Searching crystals of space group P4/mmm that contain indium for a wanted shear modulus

Among 11 crystals of space group P4/mmm that contain indium, we are looking for one whose shear modulus is 34.52 GPa, to within 3.00 GPa. Each candidate is calculated in turn with PET-OMAD-S in UPET 0.3.1.

The table below gives the volume per atom for each candidate, taken from earlier calculations.

```
candidate   volume per atom (Å³)
GaInTe2                   26.860
InAg6Sn                   18.001
LuInN2                    12.711
CaIn2Sn                   25.093
La6MgIn                   31.221
Ba2TaInO6                 14.299
Cs2InTlCl6                32.044
Al7In                     17.358
ScAlIn2                   20.277
InTlSeS                   24.022
Ti6AlInC2                 14.491
```

Earlier results show that, for crystals of space group P4/mmm that contain indium, the shear modulus is mostly lower where the volume per atom is larger. This is the rule we use to pick candidates.

The search opens with CaIn2Sn, whose calculated shear modulus is 22.07 GPa. That is too low, so next we take a crystal with a smaller volume per atom: InTlSeS, whose volume per atom is 24.022 Å³. It gives 15.07 GPa. InTlSeS did not behave as the rule of thumb suggested: its result moved away from the target. So the volume per atom is not the whole story, and we keep searching. We are too low, which points to a crystal with a smaller volume per atom. With 20.277 Å³, ScAlIn2 fits, and it gives 35.35 GPa. This crystal matches the target of 34.52 GPa, so the search ends after three runs.